To find a crystal with a band gap of 1.879 eV, within 0.080 eV, among 11 films with (0001) faces, the candidates are calculated successively with PBE+D3(BJ) in CP2K 2026.2.

For each candidate, the mean nearest-neighbour distance has been determined in earlier calculations. These values are collected below.

| candidate | crystal structure | film | mean nearest-neighbour distance (Å) |
|---|---|---|---|
| Cs(0001) | – | 8 Å, Cs at the surface | 4.675 |
| SnO2(0001) | P3_121 | 10.4 Å | 1.965 |
| LaAl3(0001) | – | 9 Å, Al at the surface | 2.859 |
| GeO2(0001) | P3_121 | 5.8 Å | 1.708 |
| Ge2Sn2F(0001) | – | 14 Å, H-capped, F at the surface | 2.306 |
| Si3N4(0001) | P6_3/m | 7.3 Å | 1.681 |
| Te(0001) | P3_121 | 6.0 Å | 3.077 |
| Na(0001) | – | 8 Å, Na at the surface | 3.639 |
| In2O3(0001) | R-3c | 9.8 Å | 2.107 |
| Ge3N4(0001) | P6_3/m | 7.8 Å | 1.815 |
| K(0001) | – | 8 Å, K at the surface | 4.675 |

Earlier results for films with (0001) faces show that those with a larger mean nearest-neighbour distance mostly have a smaller band gap, and this guides the choice of candidates. LaAl3(0001) is calculated first and gives 0.000 eV. Since the value falls short of the target, the next candidate should have a smaller mean nearest-neighbour distance. The choice falls on Si3N4(0001) (1.681 Å), which gives 1.924 eV. This crystal is therefore the one sought, and the search ends.